For MoS2 (R3m), the density should reach 4.812 g/cm³, within 0.005 g/cm³. The task is to find the strain along [1-100] under uniaxial stress at which this happens. Each run is an rVV10 calculation in the unnamed plane-wave code. Results can be computed for -2, -1, 0, +1 and +2 %, but not for any other setting.

The search begins at +1 %. Here the result is 4.775 g/cm³. So far the result is too low. Since stretching a crystal usually lowers its density, the next setting should be -1 %. The run with -1 % gives 4.824 g/cm³. The target lies between the results at -1 % and +1 %. So the next run is at 0 %, between them. It gives 4.798 g/cm³. The settings -1 % and 0 % are neighbours. The target of 4.812 g/cm³ lies between their results. Neither result is within the tolerance. The closest one is -1 %, with 4.824 g/cm³. A straight line between the two results reaches the target at about -0.5 %.